# The transverse speed of sound of crystals of space group R-3m and a search for a chosen value

This search asks which of 11 crystals of space group R-3m reaches a transverse speed of sound of 2.50 km/s, within 0.08 km/s. We use PET-OMat-S in UPET and calculate one candidate at a time.

Earlier calculations already give the volume per atom of each candidate, as listed in the following table.

```
candidate    volume per atom (Å³)
Cs2ZrZn3F12                17.912
GdInN2                     14.256
Nb2SiC                     14.403
ScTaC2                     11.781
CoNiRu2                    12.437
Ta2Co9Mo                   11.828
VGeN2                      10.305
Ti3Co4Rh                   12.787
Zr5CN4                     12.335
MoSn3S8                    24.334
FeNi4S8                    16.287
```

For crystals of space group R-3m, earlier results show that the volume per atom and the transverse speed of sound mostly move in opposite directions, so that a larger volume per atom goes with a lower transverse speed of sound. We used this trend to pick the next candidate.

We start with CoNiRu2. Its transverse speed of sound is 3.44 km/s. Since we are above the target, we look for a larger volume per atom. For FeNi4S8 it is 16.287 Å³, and the result is 2.50 km/s. With this result the crystal meets the requirement, and the search stops.